We calculate the lattice parameter c of Ag (R-3m) with optB88-vdW in CP2K at several values of the pressure, and stop when it reaches 21.29 Å within 0.03 Å. At present the workflow accepts just the settings 0, 2, 4 and 8 GPa.

Our first run uses 8 GPa and returns 21.08 Å. The result so far is too low. Since pressure usually shortens the lattice parameters, the search moves to 4 GPa, which gives 21.30 Å. This lies within the tolerance, and the search closes after two runs. If we interpolate between the runs, exactly 21.29 Å falls at about 4.18 GPa.